The task was to determine at which biaxial strain in the (001) plane Hf4TeSe7 (Pm) has a volume per atom of 25.3 Å³ to within 0.1 Å³. I answered it with PBE+D3(BJ) runs in VASP 6.6.1. I can only run calculations at the following settings: 0, +1, +2 and +3 %.

The first run, at 0 %, gave 24.8 Å³.

So far the result is too low. It is known that stretching a crystal usually gives it more volume. On that basis I continued with +2 %, which gave 25.6 Å³.

A straight line through the last two runs reaches the target at about +1.2 %. The nearest available setting is +1 %, which gave 25.2 Å³.

The result lies within the tolerance of the target, so no further runs are needed.